Goal: find, among 10 crystals of four elements, a crystal whose volume per atom is within 0.3 Å³ of 20.9 Å³. The volume per atom of each candidate is calculated separately with r2SCAN0 in VASP.

Known values of mean atomic mass for all candidates:

| candidate | structure | mean atomic mass (u) |
|---|---|---|
| ZnSiSbAs | I2_12_12_1 | 73 |
| TlCu2BSe4 | I-4 | 82 |
| In2CuAgSe4 | I-4 | 90 |
| Au2HgSiSe4 | I-42m | 117 |
| AlInSbAs | P3m1 | 85 |
| MgBeCd2Te4 | P3m1 | 96 |
| Cu2HgSiSe4 | I-42m | 84 |
| InCdAsS | R3m | 84 |
| Mg2Al3GaO8 | R-3m | 23 |
| BeAg2SnS4 | I-42m | 59 |

For crystals of four elements, earlier results indicate that the volume per atom is mostly larger where the mean atomic mass is higher. The choice of candidates follows this trend.

The first candidate is MgBeCd2Te4, with a volume per atom of 31.3 Å³. Since the value is above the target, the next candidate has a lower mean atomic mass: ZnSiSbAs at 73 u, giving 24.1 Å³. Joining the last two results by a straight line gives a mean atomic mass of roughly 63 u. Among those left, BeAg2SnS4 is nearest at 59 u. It yields 21.0 Å³. The search therefore ends: this is the crystal sought.